The workflow varies the biaxial strain in the (0001) plane for GaAlAs2 (P3m1). It stops when the calculated minimum direct gap is within 0.050 eV of 1.301 eV. All runs use HSE06@PBE in GPAW. The calculations start from structures that had already been relaxed with PBEsol. The available settings are limited to 0, +1.5, +3 and +4.5 %.

The starting setting is 0 %. The calculated value there is 1.564 eV.

With +1.5 %, the second run gives 1.329 eV. It is chosen because the first run, made at the end of the range, gave a value that is too high. Only one side of the range was left to search.

The result is close enough to the target. The search finishes after two runs.